## Net spin moment per atom of Ni (fcc) as a function of share of Ni replaced by Pd

The question addressed is at which share of Ni replaced by Pd the net spin moment per atom of Ni (fcc) comes to 0.46 μB, within 0.04 μB. It is answered with PBEsol calculations in FLEUR MaX-R8.1. No settings other than 0, 25, 50 and 75 % can be used for runs.

At 75 %, a value of 0.34 μB is obtained in the first run. The first run was made at one end of the available settings, and its value was too low. Only settings on one side remain, so 25 % was run next. It gave 0.60 μB. A straight line through the last two runs reaches the target at about 52 %. The nearest available setting, 50 %, gives 0.53 μB. Between the adjacent settings 50 % and 75 % the result passes 0.46 μB, but neither run is within the tolerance. The search therefore ends with no setting found. 0.53 μB, for 50 %, is the closest value, and a straight line between the two results reaches 0.46 μB at about 59 %.